The aim is to find the pressure at which the band gap of GeC (P6_3/mmc) comes to 0.557 eV, within 0.020 eV, using r2SCAN+D3(BJ) calculations in GPAW. Calculations can be carried out only at the following settings: 0, 0.5, 1, 1.5 and 2 GPa.

The first run, at 0 GPa, gives 0.655 eV. With the first run at the end of the available range and its result too high, all remaining candidates lie on one side. 1 GPa is tried next and gives 0.449 eV. Using a straight line through the last two runs, the estimate is about 0.48 GPa. The nearest setting, 0.5 GPa, yields 0.546 eV. This is within the tolerance of the target, and the search ends.